Tuning the volume per atom of SiGeSn2 (Pmm2) by biaxial strain in the (001) plane

Calculations with PBEsol in CP2K 2026.2 were used to locate the biaxial strain in the (001) plane at which the volume per atom of SiGeSn2 (Pmm2) came to 29.215 Å³, within 0.030 Å³. Only the settings -0.75, 0, +0.75 and +1.5 % were available for the calculations.

The first run, at 0 %, gave 28.748 Å³. The value obtained so far was too low. Since stretching a crystal usually gives it more volume, the search moved to +1.5 %, which gave 29.209 Å³. The target of 29.215 Å³ was thus met within the tolerance, and no further runs were made.